PBEsol calculations in GPAW are used to find the biaxial strain in the (11-20) plane at which K3I2Cl (P-3m1) has a minimum direct gap of 3.42 eV, to within 0.01 eV. Before the calculations, each structure was relaxed using r2SCAN. The available settings are -2.4, -1.2, 0, +1.2 and +2.4 %, and no runs can be made at other values.

Run 1 at 0 % yields 3.57 eV. This is too high, but one point gives no direction. Trying -2.4 %, which gives 3.61 eV.

The step went the wrong way, so the next run is at +2.4 %. Result: 3.42 eV. This meets the target within the tolerance, and no further runs are needed.